The task is to find the strain along a shortest lattice vector under uniaxial stress at which InSe (single layer) has a mean nearest-neighbour distance of 2.719 Å, to within 0.001 Å. I use PBE in CP2K for the runs. Only the following settings can be used for a run: 0, +1, +2 and +4 %.

At +1 %, the first calculation yields 2.700 Å.

So far the result has been too low. Stretching a crystal usually moves its atoms apart, which is why I chose +4 % for the next run. The result was 2.719 Å.

The value is within the tolerance, which completes the search in two runs.